### Matching a desired volume per atom across crystals that contain hafnium

The aim is to identify one of 11 crystals that contain hafnium with a volume per atom of 13.70 Å³, accurate to 0.20 Å³, and r2SCAN calculations in VASP are carried out candidate by candidate. The table below gives the mean atomic mass of each candidate, which is known beforehand.

| candidate | structure | mean atomic mass (u) |
|---|---|---|
| HfPt2Sn | Heusler | 171.8 |
| Hf3Si3N8 | Imm2 | 52.3 |
| HfTi3O8 | Immm | 37.5 |
| HfTiNb2Si4 | Pmmm | 65.6 |
| Sr3ZrHf2O9 | P4/mmm | 57.0 |
| HfTi2MoN2 | Imm2 | 66.4 |
| HfTi2MoO8 | C2/m | 41.5 |
| HfSnPb2O6 | Fm-3m | 80.8 |
| ZrHfTi2NbN5 | Imm2 | 52.8 |
| ZrHf2NbO8 | Cmmm | 55.8 |
| Li2HfF6 | P-31m | 34.0 |

The choice of candidates was guided by earlier results for crystals that contain hafnium, in which a higher mean atomic mass is mostly accompanied by a larger volume per atom.

The first calculation, for ZrHf2NbO8, returns 12.40 Å³. Since the target is undershot, the next candidate is HfSnPb2O6, whose mean atomic mass is higher at 80.8 u, and it returns 13.77 Å³. As this result meets the target within the tolerance, this crystal is the one being looked for, and the search was complete after two runs.